**Picking one of the crystals that contain chlorine by its band gap**

Take 11 crystals that contain chlorine. We look for a band gap of 4.81 eV, with a tolerance of 0.20 eV. We calculate one crystal after another with LDA in the unnamed code.

Before any run, we have the mean atomic mass of each candidate. It is listed below.

```
candidate           mean atomic mass (u)
MnCl2 (R-3m)                       41.95
PdCl2 (P2_1/c)                     59.11
Rb3ClO (Pm-3m)                     61.57
AgCl (rock salt)                   71.66
CaCl2 (P4_2/mnm)                   36.99
NaCl (zinc blende)                 29.22
PdCl2 (Pnnm)                       59.11
HfCl4 (P2/c)                       64.06
AgCl (CsCl type)                   71.66
NaCl (rock salt)                   29.22
Rb2TiCl6 (Fm-3m)                   47.94
```

For crystals that contain chlorine, a higher mean atomic mass mostly goes with a smaller band gap. That is what earlier results show. So it guides which candidate we pick.

We calculate MnCl2 first and get 0.87 eV. The value is below the target. Next comes a crystal with a lower mean atomic mass: NaCl (zinc blende), at 29.22 u. Its result is 4.70 eV. This is close enough to 4.81 eV. So this crystal is the one we wanted.